# A target shear modulus among crystals of the Cu3Au type that contain gold

This workflow searches 16 crystals of the Cu3Au type that contain gold for one whose shear modulus equals 78.77 GPa to within 3.00 GPa, calculating candidates one after another with PBEsol in VASP 6.6.1.

Each candidate's mean nearest-neighbour distance has been calculated before, and the table below summarizes these results.

\begin{tabular}{lr}
\hline
candidate & mean nearest-neighbour distance (Å) \\
\hline
Ag3Au & 2.87 \\
Au3Pt & 2.86 \\
Ti3Au & 2.84 \\
AuPt3 & 2.80 \\
AgAu3 & 2.88 \\
GaAu3 & 2.87 \\
AuRh3 & 2.73 \\
MnAu3 & 2.86 \\
LiAu3 & 2.82 \\
Au3Pb & 3.03 \\
Ni3Au & 2.57 \\
AuSn3 & 3.22 \\
Li3Au & 2.77 \\
ZnAu3 & 2.84 \\
CuAu3 & 2.81 \\
Au3Rh & 2.83 \\
\hline
\end{tabular}

Earlier results for crystals of the Cu3Au type that contain gold indicate that a larger mean nearest-neighbour distance mostly goes with a lower shear modulus, and the workflow uses this to choose among the candidates. Beginning with Li3Au, the workflow obtains a shear modulus of 17.02 GPa. The result falls short of the target, so the search moves to Ni3Au, whose mean nearest-neighbour distance of 2.57 Å is smaller. It gives 79.76 GPa. The target is met by Ni3Au, with 79.76 GPa, and the workflow finishes after two runs.